**Which of the crystals of four elements has the wanted transverse speed of sound?**

We have 10 crystals of four elements and want one with a transverse speed of sound of 2.63 km/s, within 0.09 km/s. The transverse speed of sound is calculated for one candidate at a time, with PBE using the unnamed code.

For each candidate, the mean nearest-neighbour distance is known from earlier calculations:

| candidate | mean nearest-neighbour distance (Å) |
|---|---|
| Ba2SrTi3O9 (P-3m1) | 2.1585 |
| Cs2NaMoF6 (Fm-3m) | 2.3373 |
| In8TeSeS6 (Cm) | 2.5812 |
| GaInSbAs (I2_12_12_1) | 2.6141 |
| TiSiN2O (P2_1) | 1.7217 |
| CuSnPF (P4/mmm) | 2.2624 |
| BaMnBiSb (I4/mmm) | 3.0934 |
| Sc2AlBiO6 (R3) | 2.0201 |
| SrHf2PbO6 (Pmm2) | 2.1659 |
| Mg2ZnCdO4 (Cm) | 2.0160 |

For crystals of four elements, a larger mean nearest-neighbour distance has mostly gone together with a lower transverse speed of sound in earlier results. We use this to decide which candidate to try.

The search starts with Ba2SrTi3O9, which gives 4.34 km/s. Too high. GaInSbAs, with a larger mean nearest-neighbour distance of 2.6141 Å, comes next. It yields 2.23 km/s. A linear estimate from the two most recent results suggests a mean nearest-neighbour distance of roughly 2.5277 Å. The closest candidate left is In8TeSeS6, at 2.5812 Å, which yields 1.65 km/s. The rule of thumb does not hold for In8TeSeS6, whose result lies further from the target. Clearly more than the mean nearest-neighbour distance counts here, and we continue. As the value falls short of the target, a crystal with a smaller mean nearest-neighbour distance is chosen next. This is SrHf2PbO6, at 2.1659 Å, and the result is 2.65 km/s. Since the result lies within the tolerance of the target, this is the crystal we were searching for.